We wish to identify which of 14 crystals of space group Pmmm that contain platinum comes within 0.4 g/cm³ of a density of 13.6 g/cm³. Each candidate is calculated separately in VASP 6.6.1 with r2SCAN. To guide the search we use the mean atomic mass, which is known for each candidate and shown in the following table.

```
candidate	mean atomic mass (u)
NbAlCoPt	93
TiPtSi2	75
CoPdPtW	136
CoPdPtRu	115
Ti4Al7Pt	48
Al6Cu5Pt	56
TiCoPtRu	101
Hf2GaPt	155
Fe2CoNi3Pt2	92
AgPtW3Mo3	143
VPdPt	117
Ta3AgPtW3	175
NiPtRu2	114
TiNbAl2Co2Pt2	88
```

For crystals of space group Pmmm that contain platinum, earlier results suggest a simple rule: where the mean atomic mass is higher, the density is mostly higher as well. We let this rule guide the search.

1. A first calculation is made for TiPtSi2. The result is 8.8 g/cm³.
2. The result lies below the target. We therefore turn to VPdPt, which has a higher mean atomic mass of 117 u, and obtain 13.7 g/cm³.

This is the crystal we were looking for, and the search ends here after two runs.